Calculations with PBEsol, performed in VASP, are used to determine the strain along [001] under uniaxial stress at which PdPtSiGe (Pm) attains a density of 10.833 g/cm³, within 0.006 g/cm³. The admissible settings for a run are limited to -2, -1, 0, +1 and +2 %.

At -1 %, the first run yields 10.894 g/cm³. At this stage the result was too high. It is known that stretching a crystal usually lowers its density. Accordingly, the search moved to 0 %, where the calculated value was 10.866 g/cm³. A straight line through the last two runs reaches the target at about +1.2 %. The nearest available setting, +1 %, gives 10.836 g/cm³. As this is within the tolerance of the target value, no further runs were made. The search required three runs.